The aim of this numerical experiment is to find the share of Sb replaced by Te at which the lattice parameter c of Al3GaIn2Sb6 (Cm) reaches 12.6541 Å, within 0.0020 Å, using PET-MAD-S 1.6 calculations in UPET 0.3.1. Within the present set of calculations, the setting can take only the values 0, 5.56, 8.33 and 16.67 %, and values in between are not accessible.

At 5.56 %, the starting point of the search, the result is 12.6263 Å. The result lies below the target. One run alone does not reveal the direction in which to move, so we try 8.33 % next and obtain 12.6361 Å. Drawing a straight line through the two most recent results, we estimate that the target is reached near 13.4 %. We therefore run at 16.67 %, the closest available setting, and obtain 12.6536 Å. With this value inside the tolerance, the search is complete after three runs.